## Minimum optical phonon frequency of ScGaN2 (P3m1) as a function of biaxial strain in the (11-20) plane

The biaxial strain in the (11-20) plane at which the minimum optical phonon frequency of ScGaN2 (P3m1) reaches 140.4 cm⁻¹, within 0.5 cm⁻¹, is sought by calculations with PBEsol in VASP 6.6.1. The available settings are limited to 0, +1.5, +3 and +4.5 %.

The initial calculation is performed at +3 % and yields 137.5 cm⁻¹.

A second run at +4.5 % is needed, because the first value is too low and one run gives no direction. It yields 135.3 cm⁻¹.

A straight line through the last two runs reaches the target at about +1.0 %. The nearest available setting, +1.5 %, gives 140.6 cm⁻¹.

This lies within the tolerance of the target, and the search is stopped here.